Task: find the biaxial strain in the (001) plane at which Mn2SeO (P-4m2) has a volume per atom of 15.60 Å³ ± 0.02 Å³, using PBEsol in Quantum ESPRESSO. Calculations are limited to the settings -2, -1, 0, +1 and +2 %.

The first run, at -2 %, gives 15.53 Å³.

The current result is too low. Because stretching a crystal usually gives it more volume, the step goes to -1 %. It gives 15.60 Å³. The result is close enough to 15.60 Å³, and the search ends here.